### A target formation energy among crystals of space group P2

Using PBE in VASP 6.6.1, we calculate the formation energy of 10 crystals of space group P2 one at a time until one lies within 0.1000 eV/atom of -2.4453 eV/atom.

Previous calculations provide the volume per atom of each candidate. The table lists them.

```json
[
  {"candidate": "HfNbVSi6", "volume per atom (Å³)": 14.6},
  {"candidate": "ZrHfTiGeO8", "volume per atom (Å³)": 12.8},
  {"candidate": "TiCrSi4", "volume per atom (Å³)": 13.0},
  {"candidate": "Te5Se", "volume per atom (Å³)": 34.0},
  {"candidate": "HfSi3O8", "volume per atom (Å³)": 8.9},
  {"candidate": "TaVTe4Se4", "volume per atom (Å³)": 26.1},
  {"candidate": "HfSiGeSe6", "volume per atom (Å³)": 38.3},
  {"candidate": "HfVMoSi6", "volume per atom (Å³)": 14.2},
  {"candidate": "HfTi2VO8", "volume per atom (Å³)": 12.2},
  {"candidate": "HfSi2SnO8", "volume per atom (Å³)": 11.3}
]
```

For crystals of space group P2, earlier results link a larger volume per atom to a higher formation energy in most cases. The choice of candidates follows this rule.

The search begins with Te5Se, which gives 0.0002 eV/atom. The value is too high. HfNbVSi6, with a smaller volume per atom of 14.6 Å³, comes next and gives -0.4833 eV/atom. Since the value is above the target, the next choice is HfSi3O8, whose volume per atom is smaller at 8.9 Å³. The result is -2.7199 eV/atom. The last two results, joined by a straight line, point to a volume per atom near 9.6 Å³. Running HfSi2SnO8, whose volume per atom of 11.3 Å³ is the nearest among those left, gives -2.4454 eV/atom. The result matches the target of -2.4453 eV/atom, so this is the crystal sought. The search ends after four runs.